A maximum zone-centre phonon frequency without LO shift of 284 cm⁻¹, within 20 cm⁻¹, is sought among 14 crystals that contain mercury. The maximum zone-centre phonon frequency without LO shift of each candidate is obtained separately from a WC calculation in SIESTA.

Already known for all of them, the mean atomic mass is shown in the following table.

\begin{tabular}{lrr}
\hline
candidate & structure & mean atomic mass (u) \\
\hline
MgHgSn2As4 & I-4 & 95.3 \\
Hg2SeS & R-3m & 128.1 \\
Zn4HgSe2S3 & Cm & 71.6 \\
Cd2HgTe3 & I-4m2 & 134.7 \\
HgSnCO & R3m & 86.8 \\
CdHgTeSe & Pmm2 & 129.9 \\
HgPbS2 & P3m1 & 118.0 \\
HgCdSe2 & P-4m2 & 117.7 \\
ZnHgS2 & P6\_3mc & 82.5 \\
Zn3HgSeS3 & P3m1 & 71.5 \\
MgHgO2 & R-3m & 64.2 \\
Na4HgAs2 & R-3m & 63.2 \\
CuHg2Bi & Heusler & 168.4 \\
MgHgTe2 & P3m1 & 120.0 \\
\hline
\end{tabular}

The choice is guided by earlier results for crystals that contain mercury, in which the maximum zone-centre phonon frequency without LO shift mostly falls as the mean atomic mass rises.

First to be calculated is CuHg2Bi, which comes out at 104 cm⁻¹. Since the result lies below the target, the next candidate should have a lower mean atomic mass. The crystal CdHgTeSe, with 129.9 u, gives 180 cm⁻¹. A straight line through the last two results puts the target at a mean atomic mass of about 77.2 u. Of the candidates left, ZnHgS2 comes nearest, at 82.5 u, and gives 340 cm⁻¹. By a linear estimate from the last two results, the target corresponds to a mean atomic mass near 99.1 u. The closest remaining candidate is MgHgSn2As4 (95.3 u), which yields 293 cm⁻¹. The result lies within the allowed deviation from the target, and this crystal ends the search.